**Finding the biaxial strain in the (001) plane that gives Ga2Cu (P4/mmm) a desired density**

Suppose we need the density of Ga2Cu (P4/mmm) to be 6.962 g/cm³, within 0.020 g/cm³. Calculations with r2SCAN in VASP tell us which biaxial strain in the (001) plane achieves this. Calculations are available only at the following settings: 0, +1.5, +3 and +4.5 %.

A first calculation at +3 % yields 7.102 g/cm³. With the result too high, we can rely on a simple physical fact: stretching a crystal usually lowers its density. The setting that this suggests next is +4.5 %, and it gives 6.963 g/cm³. This is within the tolerance, so +4.5 %, with 6.963 g/cm³, answers the question after two runs.